Goal: a minimum direct gap of 2.22 eV, within 0.20 eV. Candidates: 10 crystals of space group C2/m. Method: GLLB-SC in GPAW 26.7.0, one candidate per run. The structures come from an earlier relaxation with PBE+D3(BJ). The mean atomic mass of each candidate is already known:

| candidate | mean atomic mass (u) |
|---|---|
| GaTe | 99 |
| ZrHfS4 | 66 |
| Mg2ZnCl6 | 36 |
| Sb2S3 | 68 |
| BiS2 | 91 |
| MgCdCl4 | 46 |
| ZnPTe3 | 96 |
| Zr2HfSe6 | 93 |
| MgCdS10 | 38 |
| Cd2HgCl6 | 71 |

Earlier results for crystals of space group C2/m help here. In these, the minimum direct gap is mostly smaller when the mean atomic mass is higher.

Start with ZnPTe3. The result is 0.82 eV. The result is below the target. We pick a crystal with a lower mean atomic mass. This is BiS2, at 91 u. It gives 2.19 eV. This crystal fits. The search stops here.